Locating a specified maximum zone-centre phonon frequency without LO shift among crystals of three elements

One candidate at a time, PBEsol calculations in the unnamed code give the maximum zone-centre phonon frequency without LO shift of 14 crystals of three elements, until one reaches 672.57 cm⁻¹ within 30.00 cm⁻¹. Earlier calculations give the volume per atom of each candidate, listed below.

```
candidate     structure  volume per atom (Å³)
TiTaAl2          P4/mmm                 16.08
NbAlO4             Pnc2                 10.07
Nb3MoN4           P-6m2                 10.28
Ga2SbAs           P-4m2                 25.54
Ca2GeO4          P6_3mc                 14.70
Zr3SnO8            Immm                 12.61
TaCo2Ir          P4/mmm                 12.69
YAlN2             P-6m2                 13.82
TiNiSi4            R-3m                 14.44
Hg2SnS3           P-3m1                 21.14
LiCu7O4            C2/m                 12.45
Ga5AsP4             I-4                 20.58
NiSnC      half-Heusler                 13.89
Cd2TeSe           I-42d                 31.00
```

In crystals of three elements, the maximum zone-centre phonon frequency without LO shift is mostly lower when the volume per atom is larger, as earlier results show. The search uses this trend to pick candidates.

The search starts with TaCo2Ir, which gives 246.36 cm⁻¹. Since the value is below the target, a crystal with a smaller volume per atom is chosen next. This is NbAlO4, at 10.07 Å³, and it gives 864.91 cm⁻¹. Drawing a straight line through the last two results places the target near a volume per atom of 10.88 Å³. Next is Nb3MoN4 (10.28 Å³), which gives 658.82 cm⁻¹. With this value inside the tolerance, the crystal is the one sought, and the workflow finishes after three runs.